The aim is to identify which of 13 crystals with the wurtzite structure has a mean nearest-neighbour distance of 2.229 Å, within 0.020 Å. The mean nearest-neighbour distance is calculated for one candidate at a time, using revTPSS in VASP 6.6.1. The following table lists the candidates and their known mean atomic mass.

| candidate | mean atomic mass (u) |
|---|---|
| BAs | 43 |
| GeSn | 96 |
| AlSb | 74 |
| CdTe | 120 |
| AlAs | 51 |
| CdS | 72 |
| MgSe | 52 |
| BeSe | 44 |
| InAs | 95 |
| SnC | 65 |
| SiC | 20 |
| CdSe | 96 |
| GaAs | 72 |

The selection of candidates is guided by earlier results for crystals with the wurtzite structure, in which a higher mean atomic mass mostly goes with a larger mean nearest-neighbour distance.

1. The first candidate is CdSe, whose mean nearest-neighbour distance comes out as 2.663 Å.
2. As the result is too high, a candidate with a lower mean atomic mass is taken next. For MgSe (52 u), the calculation gives 2.583 Å.
3. Being above the target, this result points to a crystal with a lower mean atomic mass. SiC, whose mean atomic mass is 20 u, gives 1.883 Å.
4. A linear estimate from the two most recent results puts the target near a mean atomic mass of 36 u. The nearest remaining candidate is BAs (43 u), which yields 2.066 Å.
5. Since the result falls short of the target, the next candidate should have a higher mean atomic mass. AlAs, at 51 u, is selected and yields 2.460 Å.
6. A straight line through the last two results places the target at a mean atomic mass of about 46 u. Of the remaining candidates, BeSe comes closest, at 44 u, and gives 2.235 Å.

The value agrees with the target of 2.229 Å within the tolerance, so this crystal is the one being looked for.